**The biaxial strain in the (100) plane at which HfSiO4 (Fmmm) attains a prescribed volume per atom**

At which biaxial strain in the (100) plane does the volume per atom of HfSiO4 (Fmmm) come to 23.715 Å³, within a tolerance of 0.040 Å³? Calculations with MACE-MPA-0, carried out in MACE, are used to answer this. Runs were possible at -1.2, 0, +1.2 and +2.4 % only, and the discussion below is confined to these settings.

At 0 %, the initial calculation yields a value of 23.970 Å³. At -1.2 %, the calculation gives 23.723 Å³. This setting was selected because the preceding value was too high and because stretching a crystal usually gives it more volume. This is sufficiently close to the target value of 23.715 Å³, and the search ends here.